At which pressure does the mean nearest-neighbour distance of CuPt3 (Pmmm) come to 2.6942 Å? The answer is found by calculations with PBE in CP2K. A deviation of up to 0.0020 Å is accepted. Runs are possible only at the following settings: 0, 2.5, 5, 7.5 and 10 GPa.

The starting setting is 10 GPa. The calculated value there is 2.6814 Å. The value so far is too low. Since pressure usually brings the atoms closer together, the next setting is taken from the side this points to. That setting is 7.5 GPa. It gives 2.6901 Å. The change moved the value toward the target without reaching it. The next run continues in the same direction, at 5 GPa. It gives 2.6992 Å. The results for the neighbouring settings 5 GPa and 7.5 GPa enclose the target of 2.6942 Å. Both lie outside the tolerance. The workflow reports 7.5 GPa as the closest, with 2.6901 Å. A straight line through the two results crosses the target at about 6.4 GPa.